Finding the strain along [110] under uniaxial stress that gives SiGeSn2 (P-4m2) a chosen volume per atom

I tried to determine the strain along [110] under uniaxial stress at which SiGeSn2 (P-4m2) reaches a volume per atom of 29.05 Å³, allowing a deviation of 0.01 Å³. All runs were done with PBE in VASP. My calculations are limited to the settings -1, -0.5, 0, +0.5 and +1 %.

I started at 0 % and got 28.93 Å³.

Because stretching a crystal usually gives it more volume, and my value was too low, I tried +1 % next and obtained 29.05 Å³.

Because this result is within the tolerance of the target, I did not need any further runs.